The question is which of 13 films that contain aluminium reaches an electron affinity of 2.886 eV, to within 0.050 eV. Each candidate is calculated separately with r2SCAN, using the unnamed code. The table below lists the mean nearest-neighbour distance for each candidate. These values come from earlier calculations.

| candidate | crystal structure | film | mean nearest-neighbour distance (Å) |
|---|---|---|---|
| AlInP2(11-20) | R3m | 6.0 Å | 2.4070 |
| Sc5AlN6(100) | C2/m | 19.9 Å | 2.1602 |
| Sc4AlN5(010) | Immm | 8.9 Å | 2.1450 |
| Sc3AlN4(11-20) | R-3m | 7.7 Å | 2.0711 |
| GaAlAs2(100) | Pmn2_1 | 8.1 Å | 2.4310 |
| AlN(110) | zinc blende | 6.2 Å | 1.8173 |
| GaAlN2(11-20) | P3m1 | 6.3 Å | 1.8370 |
| Al6SbAs3P2(010) | Cm | 12.1 Å | 2.3957 |
| Al3InN4(11-20) | P3m1 | 4.8 Å | 1.8595 |
| Al4Sb3As(11-20) | R3m | 4.3 Å | 2.5303 |
| AlGaSbP(11-20) | R3m | 8.3 Å | 2.4243 |
| Sc3Al2N5(100) | C2/m | 6.9 Å | 1.9838 |
| Al2SbP(11-20) | P3m1 | 18.4 Å | 2.4339 |

The choice is guided by earlier results for films that contain aluminium. In these, the crystals with a larger mean nearest-neighbour distance mostly also have a larger electron affinity.

The first calculation is for Sc3Al2N5(100) and gives 2.765 eV. Too low. Following the rule of thumb, we pick Sc3AlN4(11-20), with a larger mean nearest-neighbour distance of 2.0711 Å. The result is 2.869 eV. So the answer is Sc3AlN4(11-20), with 2.869 eV, found after two runs.